### Identification of a crystal with a specified density of states near the Fermi level among crystals that contain aluminium

The aim is to identify which of 13 crystals that contain aluminium has a density of states near the Fermi level of 0.554 states/eV per atom, within 0.010 states/eV per atom. The density of states near the Fermi level is calculated for one candidate at a time with PBEsol in PySCF 2.15.1. The crystal structures used here had previously been relaxed with PBE.

For guidance, the mean atomic mass of every candidate, known in advance, is tabulated below.

| candidate | structure | mean atomic mass (u) |
|---|---|---|
| Al3SbAs2P2 | Fmm2 | 51.81 |
| AlInAs2N4 | P-4m2 | 43.46 |
| TaAlCoRu | P4mm | 91.98 |
| Al2CoNi | Heusler | 42.90 |
| AlAg | R-3m | 67.43 |
| TiAlBi2O6 | P4/mmm | 58.88 |
| AlRu | CsCl type | 64.03 |
| TaAlRu2 | Heusler | 102.52 |
| Al2CoCu | Heusler | 44.11 |
| TaAlRu2 | P4/mmm | 102.52 |
| Al2PtIr | P4/mmm | 110.32 |
| Al2CoPt | Heusler | 76.99 |
| CaYAl8 | Cmmm | 34.48 |

Earlier results for crystals that contain aluminium show that those with a higher mean atomic mass mostly have a lower density of states near the Fermi level. This is used to guide the choice of candidates. The search begins with Al3SbAs2P2, giving 0.203 states/eV per atom. To bring the value up, the next pick had a lower mean atomic mass. It was Al2CoNi, whose mean atomic mass was 42.90 u, and the result was 0.559 states/eV per atom. The result lies within the tolerance, and the crystal is taken as the one that was looked for.